## Searching crystals that contain magnesium for a given band gap

The question is which of these 12 crystals that contain magnesium has a band gap of 1.8 eV, within 0.2 eV. The band gap is calculated with LAK in VASP 6.6.1, one candidate at a time. The crystal structures were relaxed with r2SCAN beforehand, and these calculations use those geometries.

The table below gives the known mean atomic mass of each candidate.

| candidate | structure | mean atomic mass (u) |
|---|---|---|
| MgCd4HgSe6 | Cm | 95.70 |
| MgCd4HgS6 | Cm | 72.24 |
| MgPt | P2_13 | 109.69 |
| Mg2Cd3HgTe6 | C2 | 112.67 |
| MgCd2S3 | P6_3mc | 57.55 |
| Mg2AuN | R3m | 64.90 |
| MgAl3InCdS8 | R3m | 42.07 |
| Na2MgSiO4 | C222_1 | 20.30 |
| MgGeO3 | Pnma | 28.99 |
| SrMg2P2 | P-3m1 | 39.64 |
| Mg6Te4SeS | Cm | 63.94 |
| NaMgBO3 | C2/c | 17.68 |

For crystals that contain magnesium, earlier results link a higher mean atomic mass to a smaller band gap in most cases. This is used to pick the next candidate.

Starting with MgGeO3, the calculated band gap is 4.2 eV. That is too high, so the next pick has a higher mean atomic mass: MgCd4HgS6, with 72.24 u. It gives 1.8 eV. That is within the tolerance, so this crystal is the one being looked for.